### Volume per atom of In (I4/mmm) as a function of share of In replaced by Sn

We sought the share of In replaced by Sn at which the volume per atom of In (I4/mmm) reaches 25.706 Å³ within 0.050 Å³, using PBEsol calculations in VASP 6.6.1. Calculations are available only at the following settings: 0, 25, 50, 75 and 100 %.

An initial calculation at 50 % yields 26.109 Å³. As the result lies above the target and a single run does not indicate which way to proceed, we tried 0 %, which gives 25.591 Å³.

Because the target lies between the values at 0 % and 50 %, an intermediate setting, 25 %, was tried. It gives 25.863 Å³. Neither 0 % nor 25 %, although adjacent and bracketing the target of 25.706 Å³, yields a result within the tolerance. The closest is obtained with 0 %, at 25.591 Å³. A linear estimate between the two results gives about 11 % for the point at which the target would be met.